# A target band gap among crystals of the ReO3 type

Among 11 crystals of the ReO3 type, we look for one whose band gap is 4.691 eV, to within 0.300 eV. Each candidate is calculated in turn with r2SCAN, using VASP.

We begin from the formation energy of the candidates, available from earlier calculations and listed below.

```
candidate  formation energy (eV/atom)
AlF3                           -3.891
ScF3                           -4.265
SbF3                           -2.356
MoO3                           -2.013
WS3                            -0.027
AlCl3                          -1.448
Na3N                            0.167
ReO3                           -1.660
Au3N                            0.808
Li3N                           -0.479
InF3                           -2.785
```

For crystals of the ReO3 type, previous results indicate that the formation energy and the band gap tend to move in opposite directions, those with a higher formation energy mostly having a smaller band gap. We use this to pick candidates.

Starting with Li3N, we find a band gap of 1.154 eV. This is too low, so the next candidate should have a lower formation energy: SbF3, with a formation energy of -2.356 eV/atom. It gives 1.787 eV. The value falls short, so we pick AlF3, whose formation energy is lower at -3.891 eV/atom. It yields 8.667 eV. A straight line through the last two points meets the target at a formation energy of about -3.004 eV/atom. The nearest candidate left, InF3 with -2.785 eV/atom, gives 4.847 eV. The calculation for InF3 gives 4.847 eV, which meets the target. In all, four runs were needed.